For RbNaLi2Cl6 (Pmm2) we set out to find the pressure at which its mean nearest-neighbour distance reaches 2.48 Å, within 0.01 Å, by calculation with PBEsol in GPAW. The set of settings we were able to run comprises 0, 1.5, 3 and 4.5 GPa and nothing else.

Our starting point was 1.5 GPa, where the calculation gave 2.56 Å. The value obtained so far was too high, and since pressure usually brings the atoms closer together, the search moved to 3 GPa, which gave 2.51 Å.

Following a straight line through the previous two results, we expected to meet the target at about 3.9 GPa. The closest available setting, 4.5 GPa, gave 2.48 Å. The result matches the target of 2.48 Å within the tolerance, and with three runs made the search was finished.